At which pressure does the density of W3Si5Ge (Fmm2) reach 10.68 g/cm³, within 0.02 g/cm³? Calculations with PBEsol in the unnamed code answer this. At settings other than 0, 2.5, 5, 7.5 and 10 GPa, no runs can be done.

With 0 GPa as the starting point, the value is 10.36 g/cm³. It is known that pressure raises the density. With the current value too low, that points to 5 GPa, and the run there gives 10.58 g/cm³. A straight line through the last two runs reaches the target at about 7.3 GPa. The nearest available setting, 7.5 GPa, gives 10.69 g/cm³. This falls within the tolerance, so the search for 10.68 g/cm³ ends with three runs.